At which strain along [001] under uniaxial stress does the minimum direct gap of BAs (zinc blende) reach 3.276 eV, within 0.008 eV? Calculations with PBE in PySCF 2.15.1 answer this. The crystal structures had been relaxed with PBEsol before these calculations. Runs are possible only at the following settings: 0, +0.8, +1.6 and +2.4 %.

First run at 0 %: 3.332 eV.
Run one, at the limit of the range, gave too high a value, which leaves the settings on one side. Of these, +0.8 % is next and yields 3.274 eV.
This is within the tolerance. The search is complete after two runs.
An interpolation between runs gives about +0.772 % for exactly 3.276 eV.